### Search among crystals that contain boron for a given formation energy

Candidates are drawn from 13 crystals that contain boron, and for each in turn the formation energy is calculated with LDA in CP2K 2026.2. The aim is a value of −0.5126 eV/atom, within 0.0300 eV/atom.

The table below lists the volume per atom for each candidate, taken from earlier calculations.

| candidate | structure | volume per atom (Å³) |
|---|---|---|
| AlInBSb3 | Cc | 25.80 |
| MnB | Pnma | 7.87 |
| GaBPN | P3m1 | 12.86 |
| GaBAsN | P3m1 | 13.72 |
| YAl4BN6 | P3m1 | 10.47 |
| B3SbN4 | Pmm2 | 12.96 |
| ScBSb2 | Pmma | 20.83 |
| GaBAsN | R3m | 12.42 |
| B3SbAs2N2 | P3m1 | 12.45 |
| B3AsP2 | P3m1 | 11.94 |
| AlB5P6 | Amm2 | 16.47 |
| InBN2 | Amm2 | 11.27 |
| Cr3AlB4 | Pmmm | 8.27 |

For crystals that contain boron, earlier calculations indicate that the formation energy is mostly higher where the volume per atom is larger. The selection of candidates follows this trend.

Starting with ScBSb2, one obtains 0.2285 eV/atom.

The value lies above the target, so B3SbAs2N2, whose volume per atom of 12.45 Å³ is smaller, is calculated next, giving 0.1136 eV/atom.

The result exceeds the target. The next candidate is therefore MnB, whose volume per atom is smaller at 7.87 Å³, and it yields −0.5746 eV/atom.

A linear estimate from the last two results places the target near a volume per atom of 8.28 Å³. The closest remaining candidate is Cr3AlB4, at 8.27 Å³, which yields −0.5087 eV/atom.

With the target of −0.5126 eV/atom met within the tolerance, the search ends here, after four runs, with this crystal.